**GeN2 (Pa-3): determination of the pressure that yields a target refractive index**

The target is a refractive index of 2.597 for GeN2 (Pa-3), with an accepted deviation of 0.005. The required pressure is found from a series of AM05 calculations in VASP 6.6.1. These calculations were performed on structures that had already been relaxed at the r2SCAN level. Runs are restricted to the settings 0, 5, 10, 15 and 20 GPa.

Starting at 0 GPa, the first result is 2.679. Because the first run was placed at the end of the available range and its value was too high, the search is restricted to the settings on one side. The next run uses 10 GPa, and 2.619 is obtained. The last two runs are joined by a straight line, which meets the target at roughly 13.7 GPa. A run at 15 GPa, the nearest available setting, yields 2.595. This is within the tolerance around the target of 2.597, and the search is ended after three runs.